I looked for a crystal among 10 crystals of two elements with a longitudinal speed of sound of 6.3 km/s within 0.1 km/s, calculating one candidate at a time with AM05 in SIESTA. For each candidate, the volume per atom is known from previous calculations:

| candidate | structure | volume per atom (Å³) |
|---|---|---|
| LiGa | Fd-3m | 14.806 |
| HfSi2 | Fddd | 15.625 |
| CsI | CsCl type | 48.176 |
| NbAs | I4_1md | 17.254 |
| NaSn3 | Cu3Au type | 26.041 |
| InSb | zinc blende | 35.422 |
| TiN | rock salt | 9.352 |
| AlSb | wurtzite | 29.681 |
| HfC | rock salt | 12.204 |
| Ag3Au | Cu3Au type | 16.944 |

In earlier results for crystals of two elements, the longitudinal speed of sound was mostly lower where the volume per atom was larger. I took this as the guide for the search.

I started with NaSn3. Its longitudinal speed of sound comes out as 3.0 km/s. That is too low, so the next candidate has a smaller volume per atom: TiN, at 9.352 Å³. It gives 10.2 km/s. The last two results give a linear estimate of about 18.392 Å³ for the volume per atom. Among the remaining candidates, NbAs is nearest at 17.254 Å³. It gives 6.1 km/s. A straight line through the last two results puts the target at a volume per atom of about 16.869 Å³. Of those left, Ag3Au comes nearest (16.944 Å³), and it gives 3.6 km/s. Contrary to expectation from volume per atom, the result for Ag3Au lies further from the target. The search continues with another candidate. Since the value is too low, the next choice is HfC, whose volume per atom is smaller at 12.204 Å³. The result is 6.3 km/s. This is the crystal in question. The search is finished after five runs.